### Finding the pressure that sets the change in volume per atom of Cd5Te4Se (I4/mmm)

Target: a change in volume per atom of -4.86 % for Cd5Te4Se (I4/mmm), within 0.20 %. Setting: pressure. Method: r2SCAN in VASP. Calculations are available only at 1, 2, 3 and 4 GPa.

A first run at 1 GPa yields -1.75 %. The search began at an end of the available settings. That result exceeds the target. The next candidate is 3 GPa, on the only side left. It yields -4.77 %. This is within the tolerance of the target, so the search stops.